You want to know what biaxial strain in the (001) plane brings the maximum zone-centre phonon frequency without LO shift of TiO2 (P4_2/mnm) to 868.4 cm⁻¹, give or take 5.0 cm⁻¹. I find out with Buckingham in LAMMPS. Keep in mind that the setup allows -3, -2, -1 and 0 % and nothing else.

The first result, at -1 %, is 899.9 cm⁻¹. The value lies above the target. To find the direction, I add a run at -2 %, which gives 931.4 cm⁻¹. A straight line through the last two runs reaches the target at about 0.0 %. The nearest setting available is 0 %, and it gives 869.9 cm⁻¹. This lies within the tolerance, so I stop the search.